The task is to set the biaxial strain in the (001) plane so that the density of AgAuHg2 (Pmm2) is 15.653 g/cm³, give or take 0.006 g/cm³. We use PBEsol calculations in the unnamed code. Only the following settings are possible for the runs: -2.25, -1.5, -0.75 and 0 %.

We start at 0 %. The result is 15.610 g/cm³. It is known that stretching a crystal usually lowers its density. The current value is too low, so the next setting was -1.5 %. This run gave 15.717 g/cm³. Fitting a straight line to the last two runs, we expect the target at about -0.60 %. We run at -0.75 %, as close as we can get. The result is 15.656 g/cm³. The target of 15.653 g/cm³ is met at -0.75 %, with 15.656 g/cm³. In total we made three runs.